Searching crystals that contain antimony for a given estimated Vickers hardness

The task is to find, among 9 crystals that contain antimony, a crystal whose estimated Vickers hardness is 3.92 GPa to within 0.06 GPa. I run PET-OMAD-S calculations in UPET for one candidate after another. For each candidate, the formation energy is known from earlier calculations and is given here.

```
candidate    structure  formation energy (eV/atom)
Al3GaSbAs2P         Pm                       -0.32
Ga6Sb5As            Cm                       -0.14
In4Sb3P           Pmm2                       -0.08
Al2In4SbAs5         Cm                       -0.23
AlIn4Sb2As3        R3m                       -0.15
AlIn2SbAs2        Imm2                       -0.18
AlGaIn3Sb5          Cm                       -0.09
Ga3InSb3As        P3m1                       -0.11
Al2GaSbAs2        P3m1                       -0.26
```

Among crystals that contain antimony, a higher formation energy mostly goes with a lower estimated Vickers hardness, as earlier results show. This tells me which candidate to try. For AlGaIn3Sb5, the first crystal I calculate, the result is 3.43 GPa. The value falls short of the target, so I move to AlIn4Sb2As3, whose formation energy of -0.15 eV/atom is lower. The calculation gives 3.51 GPa. Since the value is too low, I choose a crystal with a lower formation energy, namely AlIn2SbAs2 at -0.18 eV/atom. Its result is 3.88 GPa. This candidate is the one I wanted, found after three runs.